Picking a crystal from crystals that contain scandium by its bulk modulus

Which of 11 crystals that contain scandium had a bulk modulus of 51.97 GPa, within 5.00 GPa? To find out, we calculated the bulk modulus of one candidate at a time, using r2SCAN in VASP 6.6.1.

The following table shows the volume per atom for each candidate, taken from earlier calculations.

```
candidate,structure,volume per atom (Å³)
ScGaO3,R3c,10.7
YSc2N3,I4/mmm,12.6
ScPt,CsCl type,17.8
YSc2AlN4,R-3m,11.4
ThSc,P4/mmm,28.6
LaSc2AlN4,P2/m,12.8
ScTi,Pmma,20.7
ScN,rock salt,11.5
YScAlN3,P3m1,11.4
ScGa,CsCl type,18.7
ScS,rock salt,17.8
```

We used a trend seen in earlier results for crystals that contain scandium: those with a larger volume per atom mostly had a lower bulk modulus. This guided which candidate we picked.

As the first candidate we took ScTi. The result was 77.05 GPa. The result was above the target. We therefore picked ThSc, with a larger volume per atom of 28.6 Å³, and got 54.87 GPa. This crystal met the target of 51.97 GPa within the tolerance, so we stopped.